Question: at which strain along [100] under uniaxial stress does the density of In2CdTe2Se2 (C2) reach 5.18 g/cm³, within 0.01 g/cm³? Answered by calculations with SevenNet-l3i5 in SevenNet 0.13.0. The calculations can be done at -3, -1.5, 0, +1.5 and +3 % and at no other settings.

At −1.5 % the first run gives 5.30 g/cm³. So far the value is too high. The next run uses 0 %, chosen because stretching a crystal usually lowers its density. It gives 5.26 g/cm³. A straight line through the last two runs reaches the target at about +3.0 %. Nearest available setting +3 %: 5.18 g/cm³. That meets the target 5.18 g/cm³ within tolerance. Search stopped after three runs.

All runs described above are listed below in the order they were made.

```
strain (%)  density (g/cm³)
−1.5                   5.30
0                      5.26
3                      5.18
```